The aim was to find, among 14 crystals of space group P4mm that contain selenium, a crystal whose volume per atom is 21.6 Å³ to within 0.6 Å³. Each candidate was calculated separately using MACE-MPA-0 in MACE. The mean atomic mass is already known for all candidates:

| candidate | mean atomic mass (u) |
|---|---|
| GaAgTeSe | 96.04 |
| Zr2Ge2SeO | 70.45 |
| BaTiSe3 | 84.42 |
| Mg2ZnCdSe4 | 67.79 |
| Na2Zn2SiSe | 47.30 |
| NaLiCu2Se2 | 52.49 |
| CeCu2BiSe2O2 | 83.27 |
| Ta3NbSe10 | 101.82 |
| Pb2TeSe | 155.24 |
| NaGaTeSe | 74.82 |
| TiPbSe3 | 98.40 |
| LaCu2BiSe2O2 | 83.12 |
| ZrPbSe3 | 107.07 |
| Hf2Si2SeS | 87.36 |

As a guide, earlier results for crystals of space group P4mm that contain selenium suggest that a higher mean atomic mass usually goes with a larger volume per atom, and candidates are chosen on that basis.

The calculation for Ta3NbSe10, the first candidate, gives 40.4 Å³.

That is too high, so the next candidate should have a lower mean atomic mass: NaLiCu2Se2, at 52.49 u. It gave 18.4 Å³.

A linear estimate from the last two results points to a mean atomic mass near 59.67 u. The closest remaining candidate is Mg2ZnCdSe4, at 67.79 u, which gives 21.4 Å³.

This crystal is therefore the one that was sought.